# Determination of the share of Cd replaced by Zn that gives Cd4Te2SeS (Pmm2) the required bulk modulus

The question addressed here is which share of Cd replaced by Zn gives Cd4Te2SeS (Pmm2) a bulk modulus of 39 GPa, with a tolerance of 1 GPa. The answer is obtained from MACE-MPA-0 calculations in MACE. Calculations are available only at the following settings: 0, 25, 50, 75 and 100 %.

A first calculation is carried out at 75 %. It gives 48 GPa. The result lies above the target. To establish which way the value moves, a further run is made at 25 %. It yields 43 GPa.

The change was in the correct direction but insufficient. Continuing to 0 % gives 39 GPa. As this lies within the tolerance, the search terminates here.